**Target density of Mg2ZnSnO4 (I4mm): determination of the pressure**

At which pressure does the density of Mg2ZnSnO4 (I4mm) reach 5.54 g/cm³, within 0.02 g/cm³? Calculations with PBEsol in Quantum ESPRESSO 7.5 answer this. The accessible settings are limited to 0, 2, 4 and 6 GPa.

The first run, at 6 GPa, gives 5.60 g/cm³.

So far the value is too high, and pressure raises the density. This points to 2 GPa, which gives 5.40 g/cm³.

The last two runs, joined by a straight line, reach the target at about 4.8 GPa. The run at 4 GPa, the nearest setting, yields 5.50 g/cm³.

The search ends without a match. Settings 4 GPa and 6 GPa are neighbours whose results bracket 5.54 g/cm³, yet both fall outside the tolerance. Closest is 4 GPa, at 5.50 g/cm³, and a straight line between the two results meets the target near 4.8 GPa.

All runs described above, in order of execution:

```
pressure (GPa)  density (g/cm³)
6                          5.60
2                          5.40
4                          5.50
```